## Screening crystals that contain zirconium for a crystal with a given Fermi velocity

This section identifies a crystal among 8 crystals that contain zirconium whose Fermi velocity equals 6.6 ×10⁵ m/s within 0.2 ×10⁵ m/s. Each candidate is calculated in turn with SCAN in GPAW. Before computing these values, we optimize the structures with r2SCAN. All candidates come with a known mean atomic mass, given in the following table.

<table>
<tr><th>candidate</th><th>structure</th><th>mean atomic mass (u)</th></tr>
<tr><td>ZrTiSi</td><td>R3m</td><td>55.7</td></tr>
<tr><td>SrZrPI</td><td>R3m</td><td>84.2</td></tr>
<tr><td>ZrC2</td><td>P6/mmm</td><td>38.4</td></tr>
<tr><td>ZrNbNi2</td><td>Pm</td><td>75.4</td></tr>
<tr><td>ZrTiGe</td><td>R3m</td><td>70.6</td></tr>
<tr><td>ZrTiC</td><td>R3m</td><td>50.4</td></tr>
<tr><td>ZrWC2</td><td>Pmm2</td><td>74.8</td></tr>
<tr><td>ZrPbPI</td><td>R3m</td><td>114.1</td></tr>
</table>

The choice of candidates follows a trend seen in earlier results for crystals that contain zirconium. In these, a higher mean atomic mass usually comes with a lower Fermi velocity. Our first calculation, for ZrTiSi, gives 2.5 ×10⁵ m/s. The value falls short of the target. We therefore choose ZrC2, whose mean atomic mass is lower at 38.4 u, and obtain 8.6 ×10⁵ m/s. A straight line through the last two results puts the target at a mean atomic mass of about 44.1 u. Of the remaining candidates, ZrTiC comes closest (50.4 u) and gives 3.3 ×10⁵ m/s. After three runs, we close the search without a suitable crystal. To meet the target of 6.6 ×10⁵ m/s, the crystal needs a mean atomic mass between 38.4 u and 50.4 u according to the data and the search rule. No remaining candidate falls in this interval, and ZrC2 comes closest at 8.6 ×10⁵ m/s.